This search covers 11 crystals of three elements. The goal is a maximum zone-centre phonon frequency without LO shift of 458.9 cm⁻¹, within 20.0 cm⁻¹. Each candidate is calculated in turn with PET-OMat-S in UPET. Below is the mean atomic mass of each candidate, known before the search.

```
candidate          mean atomic mass (u)
Fe2CoPd5 (P4/mmm)                  87.8
TaSi4Ge5 (Cm)                      65.6
NbMoN2 (Pmm2)                      54.2
Ta3Nb2C5 (R-3m)                    78.9
BeAgP (P4/nmm)                     49.3
NiPd3Ge4 (Pm)                      83.6
Na3CuI4 (R-3m)                     80.0
FeNi2Pt (Pmma)                     92.1
Sn3Te2Se (P-3m1)                  115.1
Pt3TeO6 (R3)                       80.9
TaW4N5 (P-6m2)                     98.6
```

The choice of candidate relies on earlier results for crystals of three elements. In those results, the maximum zone-centre phonon frequency without LO shift is mostly lower where the mean atomic mass is higher.

The first candidate is Na3CuI4. Its maximum zone-centre phonon frequency without LO shift comes out as 178.7 cm⁻¹. The result is below the target. The next candidate should have a lower mean atomic mass. That is BeAgP, at 49.3 u, which gives 543.3 cm⁻¹. From a straight line through the last two results, the mean atomic mass should be about 56.4 u. NbMoN2, with 54.2 u, is the nearest one left. It gives 600.2 cm⁻¹. This goes against the rule of thumb. NbMoN2 moved the result away from the target. Factors other than the mean atomic mass play a part. Since we are above the target, the next candidate should have a higher mean atomic mass. We choose TaSi4Ge5, whose mean atomic mass is 65.6 u, and get 454.2 cm⁻¹. This matches the target of 458.9 cm⁻¹ within the tolerance. The search ends with this crystal.